This search aimed to find the share of Cl replaced by I that brings the band gap of CsPbCl3 (cubic perovskite) to 1.48 eV, within 0.03 eV. All runs used PBE in CP2K 2026.2. Only the settings 0, 33.3, 66.7 and 100 % were available for the runs.

A first run was made at 100 % and gave 1.40 eV. After the first run at the end of the range gave too low a value, the only settings left were on one side of it. We ran 33.3 % next. The result was 1.57 eV.

Following a straight line through the last two points, the target should be reached near 69 %. We used 66.7 %, the nearest available setting, and obtained 1.47 eV. This was within the tolerance, so the search ended after three runs.

All runs described above are listed below in the order in which they were made.

| share replaced (%) | band gap (eV) |
|---|---|
| 100 | 1.40 |
| 33.3 | 1.57 |
| 66.7 | 1.47 |